A survey of crystals of space group Cmmm for a chosen band gap

The aim is to identify one of 10 crystals of space group Cmmm with a band gap of 3.61 eV, accurate to 0.20 eV, and HSE06@PBE calculations in GPAW are carried out candidate by candidate. The geometries entering these calculations stem from an earlier relaxation with PBEsol.

Each candidate's mean atomic mass, known from the outset, is collected in the table that follows.

```
candidate   mean atomic mass (u)
Na3TaNb2O9                    39
ZrSiGe2O8                     33
YTlBr4                       102
W2MoO9                        51
Mg3ZnS4                       33
Mg2InTlI8                    115
Mg3ZnSe4                      57
Si3SnO8                       28
Mg3ZnO4                       25
Al7GaN8                       23
```

For crystals of space group Cmmm, earlier results show that the mean atomic mass and the band gap mostly move in opposite directions, with a higher mean atomic mass usually coinciding with a smaller band gap, and the search made use of this.

The search starts with ZrSiGe2O8, for which the calculation gives 4.04 eV.

Too high a result leads next to Na3TaNb2O9, whose mean atomic mass of 39 u is higher, and the calculation gives 3.69 eV.

This value matches the target of 3.61 eV within the tolerance, so this crystal is the one sought.